### HfTi2WSi4 (Pm): finding the biaxial strain in the (001) plane that gives a target volume per atom

At which biaxial strain in the (001) plane does the volume per atom of HfTi2WSi4 (Pm) come to 15.21 Å³, within 0.05 Å³? This is determined here by calculations with PET-MAD-S 1.6, carried out in UPET. Runs can be performed at -3, -1.5, 0, +1.5 and +3 %, and at no settings in between.

At 0 %, the first calculation gives a value of 14.97 Å³. At this point the result is too low. It is known that stretching a crystal usually gives it more volume. This points the search toward +3 %, where the value is 15.51 Å³.

According to a straight line through the previous two runs, the target lies at about +1.3 %. At +1.5 %, the setting closest to this, the calculation gives 15.24 Å³. Since this falls within the tolerance, the search is finished.

The runs discussed above are summarized below, listed in the sequence in which they were made.

\begin{tabular}{lr}
\hline
strain (\%) & volume per atom (Å³) \\
\hline
0 & 14.97 \\
3 & 15.51 \\
1.5 & 15.24 \\
\hline
\end{tabular}